Using PBEsol in VASP, we calculate the ionisation energy of 12 films with (0001) faces one after the other until one of them comes within 0.20 eV of 8.23 eV. We start from results that are already available. Earlier calculations give the following values of mean nearest-neighbour distance for the candidates.

| candidate | crystal structure | film | mean nearest-neighbour distance (Å) |
|---|---|---|---|
| Gd2SO2(0001) | – | 12 Å, S at the surface | 2.438 |
| Lu2O3(0001) | P-3m1 | 11.4 Å | 2.221 |
| K3Sb(0001) | P6_3/mmc | 16.0 Å | 3.519 |
| Na3Bi(0001) | P6_3/mmc | 9.6 Å | 3.144 |
| Na3P(0001) | P6_3/mmc | 8.8 Å | 2.884 |
| GeO2(0001) | P3_221 | 9.5 Å | 1.743 |
| Sr3GaN3(0001) | P6_3/m | 10.7 Å | 2.183 |
| TiZnO3(0001) | R-3 | 4.6 Å | 1.882 |
| Bi2O3(0001) | R-3c | 4.6 Å | 2.152 |
| SnO2(0001) | P3_221 | 8.3 Å | 1.957 |
| AlGaO3(0001) | R-3 | 4.4 Å | 1.807 |
| Al5GaO9(0001) | – | 13 Å, Ga at the surface | 1.833 |

In films with (0001) faces, as earlier results show, the ionisation energy mostly decreases as the mean nearest-neighbour distance becomes larger. This served as our guide in the search.

For Na3P(0001), the first candidate, the calculated ionisation energy is 2.66 eV.

The result is below the target. We therefore pick GeO2(0001), whose mean nearest-neighbour distance is smaller at 1.743 Å, and obtain 8.25 eV.

This is within the tolerance of the target value, so this crystal is the one we wanted and no further candidates need to be checked.